Which pressure brings the lattice parameter a of LiNb2AlO6 (Pmm2) to 2.923 Å, within 0.003 Å? r2SCAN calculations in VASP 6.6.1 are made at several settings to find out. Runs are available only at 0, 2, 4, 6 and 8 GPa.

The first run, at 0 GPa, gives 2.978 Å. It is known that pressure usually shortens the lattice parameters. The value so far being too high, 2 GPa was chosen next and gave 2.962 Å. A straight line through the last two runs reaches the target at about 6.9 GPa. The nearest available setting, 6 GPa, gives 2.935 Å. A linear estimate from the last two results puts the target near 7.8 GPa. The closest setting is 8 GPa, which gives 2.922 Å. This meets the target of 2.923 Å within the tolerance, and the search stops after four runs.